We want to know at which pressure the lattice parameter c of FeNi (P4/mmm) reaches 3.4940 Å, within 0.0030 Å. We answer this with PBEsol calculations in the unnamed plane-wave code. Runs are available at 0, 5, 10 and 15 GPa and at no other settings.

Starting at 0 GPa, we get a result of 3.5334 Å. The value obtained so far is too high. Since pressure usually shortens the lattice parameters, the next run uses 10 GPa, which gives 3.4950 Å. This is within the tolerance, so the search is complete.